Search for a specific volume per atom among crystals that contain zinc

Among 11 crystals that contain zinc, I looked for one with a volume per atom of 23.2 Å³ (within 0.7 Å³), calculating candidates one by one with WC in Quantum ESPRESSO. Each candidate's mean atomic mass, which was available beforehand, is given below.

\begin{tabular}{lrr}
\hline
candidate & structure & mean atomic mass (u) \\
\hline
ZnCdO2 & P-4m2 & 52 \\
NaLiZn3Te4 & P-43m & 82 \\
Sc2ZnPd & Heusler & 65 \\
ZnAl & Fd-3m & 46 \\
ZnTe & rock salt & 96 \\
ZnCdTe2 & Pmn2\_1 & 108 \\
Zn3TeS2 & P3m1 & 65 \\
MgZnTe2 & P3m1 & 86 \\
MgZn2Cd3O6 & P31m & 49 \\
ZnCdSeS & P3m1 & 72 \\
MgZnSe2 & P4/mmm & 62 \\
\hline
\end{tabular}

The choice of the next candidate is guided by earlier results for crystals that contain zinc, in which a higher mean atomic mass mostly coincided with a larger volume per atom. For the first candidate, NaLiZn3Te4, the volume per atom comes out as 27.1 Å³. Since the result is above the target, I chose a crystal with a lower mean atomic mass, namely Sc2ZnPd (65 u), which gave 17.8 Å³. A linear estimate from the last two results points to a mean atomic mass near 75 u. The closest remaining candidate is ZnCdSeS, at 72 u, which gives 23.4 Å³. The target is met by ZnCdSeS, with 23.4 Å³. In total, three runs were needed.